# Searching crystals that contain titanium for a target maximum zone-centre phonon frequency without LO shift

We search 11 crystals that contain titanium for one with a maximum zone-centre phonon frequency without LO shift of 300.2 cm⁻¹ within 20.0 cm⁻¹, calculating the maximum zone-centre phonon frequency without LO shift with PBE in GPAW 26.7.0 for one candidate at a time. The following table gives the mean nearest-neighbour distance of each candidate as obtained in earlier calculations.

<table>
<tr><th>candidate</th><th>structure</th><th>mean nearest-neighbour distance (Å)</th></tr>
<tr><td>TiAlWMo</td><td>F-43m</td><td>2.73</td></tr>
<tr><td>TiTaC2</td><td>P4/mmm</td><td>2.20</td></tr>
<tr><td>TiMoN2</td><td>P-6m2</td><td>2.15</td></tr>
<tr><td>Ti2SnPbO6</td><td>P4/mmm</td><td>2.14</td></tr>
<tr><td>TiAl3</td><td>I4/mmm</td><td>2.72</td></tr>
<tr><td>Ti2Co</td><td>antifluorite</td><td>2.51</td></tr>
<tr><td>TiSiO4</td><td>Cmmm</td><td>1.85</td></tr>
<tr><td>TiFeP</td><td>half-Heusler</td><td>2.38</td></tr>
<tr><td>TiAl</td><td>WC type</td><td>2.86</td></tr>
<tr><td>TiCo2Sn</td><td>Heusler</td><td>2.64</td></tr>
<tr><td>TiFeSb</td><td>half-Heusler</td><td>2.58</td></tr>
</table>

The choice follows a trend from earlier results for crystals that contain titanium: those with a larger mean nearest-neighbour distance mostly show a lower maximum zone-centre phonon frequency without LO shift.

1. A first calculation for Ti2Co gives 265.5 cm⁻¹.
2. The value falls short of the target, and we choose TiFeP, whose mean nearest-neighbour distance is smaller at 2.38 Å. It gives 292.6 cm⁻¹.

The result identifies this crystal as the one sought.